To find the pressure at which Nb4VC5 (R-3m) has a mean nearest-neighbour distance of 2.1707 Å (within 0.0007 Å), I ran a series of PBEsol calculations with the unnamed plane-wave code. Keep in mind that the available settings are limited to 0, 2, 4 and 6 GPa.

At 0 GPa, the first result is 2.1839 Å.

The value so far is too high, and since pressure usually brings the atoms closer together, the next setting to try is 2 GPa, which gives 2.1793 Å.

A straight line through the last two runs reaches the target at about 5.7 GPa. The nearest available setting is 6 GPa, which gives 2.1705 Å.

That is within the tolerance of the target, so the search stops here.